The search described here concerns the biaxial strain in the (001) plane at which the volume per atom of Fe2Ni2Pd3Pt (Pmm2) attains 13.545 Å³, allowing a deviation of 0.010 Å³. It relies on calculations with SevenNet-l3i5, run in SevenNet 0.13.0. The set of permitted settings comprises -0.8, 0, +0.8 and +1.6 % and nothing beyond these.

At 0 %, the first run produces a value of 13.645 Å³. It is known that stretching a crystal usually gives it more volume. As the value at this stage is too high, the search proceeds to -0.8 %, which gives 13.546 Å³. The run at -0.8 %, giving 13.546 Å³, satisfies the target of 13.545 Å³ after two runs.